Which of the crystals of four elements has the wanted effective electron mass?

This search covers 10 crystals of four elements. The target is an effective electron mass of 0.147 mₑ, within 0.020 mₑ. We run PBEsol in VASP 6.6.1 for one candidate at a time. For each candidate, the minimum direct gap is known from earlier work. Here are the values.

```
candidate           minimum direct gap (eV)
KPCO (R3m)                              3.5
Al4GaAs3N2 (I-4m2)                      1.0
AlGa4As4P (Imm2)                        0.9
Cs2CdPbF6 (Fm-3m)                       4.3
Sr2TaInO6 (I4/m)                        4.2
BaCaMg4Bi4 (P2/m)                       0.4
K3BaSe2Cl (P4/mmm)                      1.1
Li2ScInO4 (P-3m1)                       2.4
YScIn4N6 (Cm)                           1.5
Mg7ZnTe2Se6 (Amm2)                      1.7
```

Which candidate comes next? For crystals of four elements, earlier results help. A larger minimum direct gap there mostly means a larger effective electron mass.

Candidate 1 is AlGa4As4P. We get an effective electron mass of 0.059 mₑ. Too low. We move to a larger minimum direct gap and choose K3BaSe2Cl, whose minimum direct gap is 1.1 eV. The result is 0.352 mₑ. The result is too high. Next comes a crystal with a smaller minimum direct gap. We take Al4GaAs3N2 (1.0 eV) and get 0.154 mₑ. This matches the target of 0.147 mₑ. The search ends here.